At what pressure does the volume per atom of Ge5C3 (P3m1) come to 15.3 Å³, within 0.2 Å³? This is settled by calculations with GPAW using PBEsol. It should be kept in mind that the available settings are limited to 0, 4, 8 and 12 GPa.

At 12 GPa, the initial calculation yields 12.4 Å³. The result so far was too low, and since pressure lowers the volume per atom, the next run used 4 GPa, which gave 14.8 Å³. Moving in the right direction without yet reaching the target, the search proceeds to 0 GPa, where the result is 15.4 Å³. The result is therefore close enough to the target, and the search concluded after three runs.